# Cd4HgSe5 (P3m1): matching a target mean nearest-neighbour distance by adjusting the biaxial strain in the (0001) plane

We want to find the biaxial strain in the (0001) plane that brings the mean nearest-neighbour distance of Cd4HgSe5 (P3m1) to 2.630 Å, give or take 0.001 Å, using PBEsol in VASP. Runs can be done at -1.2, 0, +1.2 and +2.4 %, but not at any setting in between or beyond.

At 0 %, the first result is 2.642 Å.

Physics helps here: stretching a crystal usually moves its atoms apart. As the current value is too high, we move to -1.2 %. The result is 2.630 Å.

This lies within the tolerance, and we stop here after two runs.